Which pressure gives Co4Si3Ge (R3) the wanted density

PET-MAD-S 1.6 calculations in UPET are used to find at which pressure the density of Co4Si3Ge (R3) equals 7.78 g/cm³, within 0.01 g/cm³. Calculations can be carried out only at the following settings: 0, 2.5, 5 and 7.5 GPa.

At 0 GPa, the first run gives 7.52 g/cm³. At this stage the value is too low. Given that pressure raises the density, 5 GPa is the setting to try next, and it gives 7.69 g/cm³. The last two runs, joined by a straight line, put the target near 7.6 GPa. 7.5 GPa is the closest available setting and gives 7.78 g/cm³. This meets the target of 7.78 g/cm³ within the tolerance, and no further runs are needed after three runs.